**Tuning the density of WSnO5 (Pm) by biaxial strain in the (001) plane**

To determine the biaxial strain in the (001) plane that gives WSnO5 (Pm) a density of 6.46 g/cm³ (within 0.02 g/cm³), I performed calculations with PBEsol in VASP. Calculations are available only at the following settings: -1.5, -0.75, 0, +0.75 and +1.5 %.

The run at 0 %, with which I began, gives 6.65 g/cm³.

It is known that stretching a crystal usually lowers its density. With the current value too high, this points me towards +0.75 %, where the result is 6.56 g/cm³.

Drawing a straight line through the two most recent points, I expect the target at about +1.58 %. The nearest setting I can use is +1.5 %, giving 6.47 g/cm³.

That is close enough to 6.46 g/cm³, and the search is complete.